We look for the pressure at which the mean nearest-neighbour distance of ZnS (P6_3mc) reaches 2.2927 Å, within 0.0020 Å, using r2SCAN in the unnamed code. The available settings are 0, 1.5, 3 and 4.5 GPa, and runs are limited to these.

Starting at 0 GPa, the calculation yields 2.3333 Å.
So far the result is too high. Given that pressure usually brings the atoms closer together, 3 GPa is the natural next step, and it gives 2.3059 Å.
A straight line through the last two runs reaches the target at about 4.4 GPa. The nearest available setting is 4.5 GPa, which gives 2.2936 Å.
Since this falls within the tolerance, no further run is needed.